What strain along [100] under uniaxial stress brings the uniaxial stress of SrO2 (I4/mmm) to −2.96 GPa? We accept anything within 0.30 GPa and find it with r2SCAN+SOC calculations in the unnamed code. Keep in mind that runs are possible only at -2, -1, +1 and +2 %, and at no other setting.

The first run is at +1 %, and it gives 1.42 GPa. The value so far is too high. We know that more stretching needs more tensile stress, so the next setting should be on the side this points to. That is −1 %, and it gives −1.51 GPa. From the last two runs, a linear estimate says about −2.0 %. We go to −2 %, as close as we can get, and the result is −3.04 GPa. This result is close enough to the target of −2.96 GPa, which ends the search.

To keep track, this is the full list of runs, in the order they were done.

| strain (%) | uniaxial stress (GPa) |
|---|---|
| 1 | 1.42 |
| −1 | −1.51 |
| −2 | −3.04 |